## Searching crystals of space group F-43m for a wanted shear modulus

Which of 9 crystals of space group F-43m has a shear modulus of 104 GPa, within 4 GPa? We calculate the shear modulus for one candidate at a time with PBEsol in VASP 6.6.1.

From earlier calculations, we have the following values of volume per atom for the candidates.

```
candidate  volume per atom (Å³)
CuAgPdGe                   14.5
ZnSO4                      19.7
CsNaGeBr6                  35.3
LiHfAlPd                   15.3
TiAlFeCo                   11.8
BaTaSbO6                   13.9
LiTiAlPd                   14.1
MgAl4CdS8                  19.0
LiZrAlPd                   15.6
```

Looking at earlier results for crystals of space group F-43m, a larger volume per atom usually comes with a lower shear modulus. The search makes use of this. We begin with CuAgPdGe, whose shear modulus comes out as 20 GPa. That is too low, so we turn to a crystal with a smaller volume per atom: TiAlFeCo, whose volume per atom is 11.8 Å³. It gives 134 GPa. A straight line through the last two results puts the target at a volume per atom of about 12.5 Å³. Of the remaining candidates, BaTaSbO6 (13.9 Å³) comes closest, and it gives 119 GPa. With the result above the target, we try LiTiAlPd, whose volume per atom of 14.1 Å³ is larger. Its result is 77 GPa. Taken together, the results and the rule behind the search suggest that the wanted crystal has a volume per atom somewhere between 13.9 Å³ and 14.1 Å³. Among the candidates not yet tried, there is none in that range, and so the search closes without a match. Of everything computed, BaTaSbO6's 119 GPa came nearest.